At which biaxial strain in the (001) plane does the volume per atom of GaInP2 (P-4m2) reach 22.437 Å³, within 0.050 Å³? We answer this with PET-OMat-S+D3(BJ) calculations in UPET. We can run calculations at -1.5, 0, +1.5 and +3 %, and at no other settings.

Our first run is at +3 % and gives 23.390 Å³. It is well established that stretching a crystal usually gives it more volume. With the current value too high, the sensible next choice is +1.5 %, and it yields 23.090 Å³.

A straight line through the last two runs reaches the target at about -1.8 %. The nearest available setting is -1.5 %, which gives 22.426 Å³. This is close enough to the target of 22.437 Å³, within the tolerance, and the search ends after three runs.